Calculations at the PBE+D3(BJ) level with the unnamed plane-wave code were used to find the share of Cs replaced by Rb for which the effective electron mass of CsO (Immm) equals 0.583 mₑ to within 0.005 mₑ. The search is limited to the values 0, 16.7, 50, 83.3 and 100 %, at which calculations can be performed.

The search was started at 100 %, where 0.672 mₑ was found. The first run sat at the edge of the available settings and exceeded the target. The search therefore moved inward to 83.3 %, where the result was 0.661 mₑ. As the target had not yet been reached, the setting was moved further to 16.7 %, where 0.597 mₑ was obtained. A straight line through the last two runs reaches the target at about 2 %. The nearest available setting, 0 %, gave 0.582 mₑ. This is within the tolerance, and the search was therefore ended.

A complete list of the runs, given in the order of execution, is provided in the table below.

| share replaced (%) | electron mass (mₑ) |
|---|---|
| 100 | 0.672 |
| 83.3 | 0.661 |
| 16.7 | 0.597 |
| 0 | 0.582 |